At which pressure does the volume per atom of MoB (Cmcm) come to 10.30 Å³, within 0.02 Å³? Calculations with r2SCAN, run in VASP, are used to settle this. No runs can be made between the listed settings, which are 0, 2.5, 5 and 10 GPa.

At 5 GPa, the starting point, the result is 10.18 Å³. It is known that pressure lowers the volume per atom. With the value so far too low, the workflow continues on the side this indicates and calculates 2.5 GPa, which yields 10.25 Å³.

A linear estimate based on the last two runs gives about 0.7 GPa, and the run at the nearest available setting, 0 GPa, results in 10.33 Å³. No available setting meets the tolerance. The target of 10.30 Å³ lies between the results of the neighbouring settings 0 GPa and 2.5 GPa, but both miss it by too much. Of the two, 0 GPa comes closest with 10.33 Å³, and linear interpolation places the target at roughly 0.9 GPa.

For reference, the runs described so far are listed below in the order in which they were performed.

| pressure (GPa) | volume per atom (Å³) |
|---|---|
| 5 | 10.18 |
| 2.5 | 10.25 |
| 0 | 10.33 |